# Search among cadmium-doped crystals for a target change in volume per atom

Among 14 cadmium-doped crystals, a crystal is sought whose change in volume per atom is 1.153 %, within 0.100 %. Each candidate is calculated in turn with PET-OMat-S, using UPET 0.3.1. Earlier calculations give the distance to the site's neighbours of each candidate, listed below.

| candidate | crystal structure | defect | mean distance to neighbours (Å) |
|---|---|---|---|
| TiAu2 | I4/mmm | Cd-doped, cell of 27 atoms | 2.8810 |
| CuAgS | Pnma | Cd-doped, cell of 24 atoms | 2.5757 |
| Li2MnCoAs2 | P-4m2 | Cd-doped, cell of 24 atoms | 2.8455 |
| GaAlP2 | R3m | Cd-doped, cell of 32 atoms | 2.5164 |
| Ga3InP4 | Amm2 | Cd-doped, cell of 32 atoms | 2.5126 |
| AlGaIn2O6 | Cm | Cd-doped, cell of 30 atoms | 2.1471 |
| AlN | zinc blende | Cd-doped, cell of 54 atoms | 2.1772 |
| Ga3SbAsP | P3m1 | Cd-doped, cell of 24 atoms | 2.5996 |
| NbAl10W | P312 | Cd-doped, cell of 48 atoms | 2.8742 |
| In | bcc | Cd-doped, cell of 32 atoms | 3.2364 |
| InGaZnO4 | R3m | Cd-doped, cell of 28 atoms | 2.1813 |
| NaMo3S3 | P6_3/m | Cd-doped, cell of 28 atoms | 3.3402 |
| NbAl3 | I4/mmm | Cd-doped, cell of 36 atoms | 2.8754 |
| SrLiTiH6 | F-43m | Cd-doped, cell of 36 atoms | 1.9757 |

The choice is guided by earlier results for cadmium-doped crystals: in these, a larger distance to the site's neighbours mostly accompanies a smaller change in volume per atom. The search begins with Cd-doped CuAgS. Its change in volume per atom is calculated as 3.807 %. The value lies above the target. The next candidate has a larger distance to the site's neighbours: Cd-doped NaMo3S3, at 3.3402 Å, which gives -0.548 %. The last two results, joined by a straight line, point to a distance to the site's neighbours near 3.0416 Å. The closest remaining candidate, Cd-doped TiAu2 (2.8810 Å), gives 0.728 %. A straight line through the last two results puts the target at a distance to the site's neighbours of about 2.7281 Å. Of the candidates left, Cd-doped Li2MnCoAs2 comes nearest (2.8455 Å), and it gives 2.280 %. The result exceeds the target, so the search turns to a larger distance to the site's neighbours. With Cd-doped NbAl3, whose distance to the site's neighbours is 2.8754 Å, the value is 0.989 %. Since the result is too low, Cd-doped NbAl10W is chosen next for its smaller distance to the site's neighbours of 2.8742 Å. The result is 1.063 %. This crystal fulfils the requirement. No further candidates are examined.